For CaCuO2 (P4/mmm), the biaxial strain in the (100) plane was sought at which the mean nearest-neighbour distance equalled 2.02 Å to within 0.01 Å. All runs used PET-MAD-S 1.6 in UPET. Runs were possible only at -4.5, -3, -1.5 and 0 %.

Run one was done at 0 % and gave 2.06 Å. Because stretching a crystal usually moves its atoms apart, and because the value so far was too high, the search continued with -3 %. This run gave 2.02 Å. The tolerance was met, and the search ended here.